Finding the biaxial strain in the (100) plane at which Ga5As3N2 (C2) reaches a target volume per atom

Which biaxial strain in the (100) plane gives Ga5As3N2 (C2) a volume per atom of 17.644 Å³? We accept results within 0.050 Å³. The calculations use UPET with PET-OMat-S. We can only run the calculation at -3, -2, -1 and 0 %. No other settings are available.

Our first calculation is at 0 %. It yields 18.006 Å³.

The last run gives a value that is too high. The next setting follows from the fact that stretching a crystal usually gives it more volume. It is -2 %, and it gives 17.547 Å³.

The runs at -2 % and 0 % bracket the target. The next run is at -1 %, in between. The result is 17.774 Å³.

The search ends without a match. The settings -2 % and -1 % are next to each other, and 17.644 Å³ lies between their results. Both miss the tolerance. -2 % comes closest, at 17.547 Å³. Linear interpolation between the two gives about -1.6 %.